Computational search for a given Debye temperature in crystals of space group I4_1md

The search concerns which of 10 crystals of space group I4_1md has a Debye temperature of 642 K to within 20 K. Candidates are evaluated one by one using PET-OMAD-S in UPET 0.3.1. For each candidate, the volume per atom obtained in earlier calculations is summarised in the table below.

```
candidate  volume per atom (Å³)
TaAs                      17.08
SrPdTe                    26.47
TaP                       15.45
GeSnO4                    10.81
BaPdTe                    28.67
NbN                       10.68
WP                        14.28
MoP                       14.15
SnSiO4                    10.02
CaPdTe                    24.54
```

For crystals of space group I4_1md, it is known from earlier results that the Debye temperature is mostly lower where the volume per atom is larger. This relation is applied when candidates are chosen.

1. Calculation of the first candidate, MoP, gives 479 K.
2. As the result is too low, SnSiO4 is calculated next, its volume per atom of 10.02 Å³ being smaller. It yields 630 K.

A value of 630 K is obtained for SnSiO4, which meets the target of 642 K, and the search is concluded after two runs.